Determination of the biaxial strain in the (001) plane that gives In2SeS (Pm) the required volume per atom

The question addressed here is which biaxial strain in the (001) plane gives In2SeS (Pm) a volume per atom of 27.370 Å³, with a tolerance of 0.080 Å³. The answer is obtained from PBE+D3(BJ) calculations in VASP. The set of admissible settings is restricted to -2.4, -1.2, 0, +1.2 and +2.4 %.

At 0 %, the starting point, the calculation returns 27.768 Å³.

With the value too high, the relation that stretching a crystal usually gives it more volume determines the side on which to continue. The run at -1.2 % returns 27.374 Å³. At -1.2 %, the value of 27.374 Å³ is sufficiently close to 27.370 Å³. In total, two runs were needed.